Choice of biaxial strain in its plane for a target band gap of GeSe (single layer)

For GeSe (single layer), the biaxial strain in its plane giving a band gap of 0.88 eV (within 0.01 eV) is determined by PBEsol calculations in FLEUR. Results can be obtained for -0.8, 0, +0.8 and +1.6 %, but not for intermediate or other settings.

At -0.8 %, the first run yields 0.76 eV.

With the value of the first run too low at the extreme setting, the search can proceed in one direction only. It continues with 0 %, giving 0.88 eV.

The result meets the target of 0.88 eV within tolerance, so the search stops here, after two runs.